Finding a crystal with a given formation energy among crystals that contain aluminium

This section searches 8 crystals that contain aluminium for one with a formation energy of −0.4452 eV/atom, to within 0.1000 eV/atom. Candidates are calculated one at a time with SevenNet-l3i5+D3(BJ) in SevenNet.

The known values of the mean atomic mass for the candidates are collected in the following table.

| candidate | mean atomic mass (u) |
|---|---|
| ScAlO3 (R3m) | 24.0 |
| AlBN2 (P-6m2) | 16.5 |
| Mg2AlGa3O8 (R-3m) | 29.5 |
| AlIn3Sb4 (Cm) | 107.3 |
| BaZrAl2O6 (R32) | 37.9 |
| AlGa3As2P2 (Cm) | 56.0 |
| AlGaAg2S4 (Aem2) | 55.1 |
| YScAl2N4 (P4mm) | 30.5 |

Earlier results for crystals that contain aluminium indicate that a higher mean atomic mass mostly goes together with a higher formation energy. The choice of candidates was based on this.

The search begins with AlIn3Sb4, for which the calculation gives −0.0456 eV/atom.

The value exceeds the target, and the search therefore moves to a lower mean atomic mass. For AlGa3As2P2, with a mean atomic mass of 56.0 u, the result is −0.4089 eV/atom.

This value meets the target within the tolerance, so this crystal is the one being looked for.